## The pressure at which ZrTiPb2O6 (P4/mmm) attains a chosen volume per atom

We ask at which pressure the volume per atom of ZrTiPb2O6 (P4/mmm) reaches 12.776 Å³, within 0.040 Å³, and answer this with PBE calculations in VASP. Runs are available at 0, 3, 6, 9 and 12 GPa and at no other settings.

A first run at 6 GPa returns 13.183 Å³. The value so far is too high. Since pressure lowers the volume per atom, the next run moved to 12 GPa, which gave 12.792 Å³. This meets the target of 12.776 Å³ within the tolerance, which concludes the search.